Sought: the share of O replaced by N that gives ZnSiO3 (Imm2) a lattice parameter a of 2.754 Å ± 0.002 Å. Method: r2SCAN. Program: the unnamed code. Calculations are available only at 0, 5.56, 8.33 and 16.67 %.

The first run, at 16.67 %, gives 2.776 Å. The value from the first run, taken at the outermost setting, was too high. This left one side of the range open, and 5.56 % was tried next, with the result 2.753 Å. This is within the tolerance of the target, and the search ends.